We seek, among 11 crystals of the WC type, a crystal whose minimum optical phonon frequency is 458.71 cm⁻¹ to within 10.00 cm⁻¹. Each candidate is calculated in turn using SevenNet-l3i5 in SevenNet.

Earlier calculations give the following values of mean nearest-neighbour distance for the candidates.

```
candidate  mean nearest-neighbour distance (Å)
RuSi                                      2.47
CuRu                                      2.66
CrN                                       2.02
MoC                                       2.20
VN                                        2.06
CoPt                                      2.66
AgMo                                      2.78
MoN                                       2.19
NbN                                       2.25
TaN                                       2.24
CoAg                                      2.71
```

In earlier results for crystals of the WC type, crystals with a larger mean nearest-neighbour distance mostly have a lower minimum optical phonon frequency. This rule, which applies to crystals of the WC type, directs the search.

The first run concerns CoAg and gives 90.72 cm⁻¹. This is too low, so a crystal with a smaller mean nearest-neighbour distance is tried next: VN, whose mean nearest-neighbour distance is 2.06 Å. It gives 457.43 cm⁻¹. The search therefore ends with this crystal.